Which of 16 crystals with the Heusler structure has a transverse speed of sound of 3.52 km/s, within 0.10 km/s? To find out, the transverse speed of sound was calculated for one candidate after another with r2SCAN in the unnamed plane-wave code.

Earlier calculations give the mean nearest-neighbour distance for every candidate, as shown in the following table.

| candidate | mean nearest-neighbour distance (Å) |
|---|---|
| LiSc2Co | 2.7773 |
| LiSc2Rh | 2.8337 |
| Ac2ZnGe | 3.3756 |
| TiAl2Pt | 2.6865 |
| V2FeW | 2.5653 |
| Al2NiRu | 2.5314 |
| GaFeCo2 | 2.4560 |
| Ac2ZnPb | 3.5099 |
| LiAl2Co | 2.5168 |
| Al2CoRu | 2.5204 |
| Al2CoCu | 2.5013 |
| MnCo2Sb | 2.5866 |
| Ac2ZnSn | 3.4786 |
| ErYCu2 | 2.9788 |
| TiAlNi2 | 2.5318 |
| TaWMo2 | 2.7589 |

For crystals with the Heusler structure, earlier results suggest that a larger mean nearest-neighbour distance usually goes with a lower transverse speed of sound. This trend helped to decide which candidate to try next. I began with LiSc2Co, which gives 2.52 km/s. The result falls short of the target, so GaFeCo2 was chosen for its smaller mean nearest-neighbour distance (2.4560 Å). It gives 3.47 km/s. Since this is within the tolerance, the search ended here with the crystal that was being looked for, having needed two runs.